## Tuning the strain normal to the plane of HfTiW2Si4 (Pm) by varying the biaxial strain in the (001) plane

The aim of this part was to find the biaxial strain in the (001) plane at which the strain normal to the plane of HfTiW2Si4 (Pm) reached 1.46 %, within 0.10 %. To answer this, calculations were run with SevenNet-0 in SevenNet 0.13.0. The only settings at which runs could be carried out were -1, -0.5, +0.5 and +1 %.

The first run, at −0.5 %, gave 0.75 %.

At this point the value was too low. From physics, a crystal that is stretched in a plane usually gets thinner across it. Following this, −1 % was run next and gave 1.49 %.

As this was close enough to 1.46 %, the search was finished.